Which of 16 crystals that contain germanium has a minimum direct gap of 2.31 eV, within 0.10 eV? The minimum direct gap is calculated for one candidate at a time, with r2SCAN+D3(BJ) in VASP. For each candidate, the formation energy is already known from earlier calculations. The values are:

\begin{tabular}{lr}
\hline
candidate & formation energy (eV/atom) \\
\hline
Mg4SiGe (R-3m) & -0.2768 \\
SiGeS4 (I4\_1/a) & -0.6103 \\
La2GeBr2 (R-3m) & -1.8710 \\
AlGeTe3 (P-31m) & -0.2900 \\
SiGe11 (P3m1) & 0.0054 \\
K2Hg3Ge2S8 (C2) & -0.7060 \\
MgGeN2 (Pna2\_1) & -0.8213 \\
MgGeO3 (P4mm) & -2.1280 \\
La2GeI2 (R-3m) & -1.6563 \\
GeSnSe2S2 (Pm) & -0.3467 \\
In2Ge4O11 (P-1) & -1.6830 \\
Al2Ge4O11 (P-1) & -2.2388 \\
GeSnBi4Te8 (Cm) & -0.2224 \\
InGeTe3 (R-3) & -0.2672 \\
GeSnSe4 (P-3m1) & -0.2848 \\
GeS2 (P3\_121) & -0.3816 \\
\hline
\end{tabular}

Known trend for crystals that contain germanium: as formation energy rises, minimum direct gap mostly falls. The choice of candidates follows this.

SiGeS4 is calculated first. It gives 1.77 eV. That is too low. Next comes a crystal with a lower formation energy: MgGeN2, at -0.8213 eV/atom. It gives 3.35 eV. The two latest results on a straight line point to a formation energy near -0.6824 eV/atom. Of the remaining crystals, K2Hg3Ge2S8 is closest, with -0.7060 eV/atom. It gives 2.32 eV. This is the crystal the search was for. The search ends.